I want to find which of 8 crystals that contain sulfur has a refractive index of 2.58, within 0.02. I calculate the refractive index for one candidate at a time with r2SCAN in the unnamed plane-wave code.

Listing the band gap of each candidate, taken from calculations done before:

<table>
<tr><th>candidate</th><th>structure</th><th>band gap (eV)</th></tr>
<tr><td>Zn2AlAgSe3S</td><td>Cm</td><td>1.8</td></tr>
<tr><td>AlGaCu2S4</td><td>I-4</td><td>1.7</td></tr>
<tr><td>KInS2</td><td>I4/mcm</td><td>2.7</td></tr>
<tr><td>NaGaS2</td><td>I-42d</td><td>3.3</td></tr>
<tr><td>La2HSeSF</td><td>P3m1</td><td>2.3</td></tr>
<tr><td>AgCSN</td><td>R3m</td><td>2.6</td></tr>
<tr><td>Ga2SiS</td><td>I-42d</td><td>1.7</td></tr>
<tr><td>Sn2SeS3</td><td>C2</td><td>2.1</td></tr>
</table>

Previous results for crystals that contain sulfur link a larger band gap with a lower refractive index in most cases, and I choose the next candidate with that in mind. For Zn2AlAgSe3S, the first candidate, the result is 2.47. Too low. I moved to AlGaCu2S4, whose band gap is smaller (1.7 eV), and got 2.58. Good enough: this crystal meets the target, and it took two runs.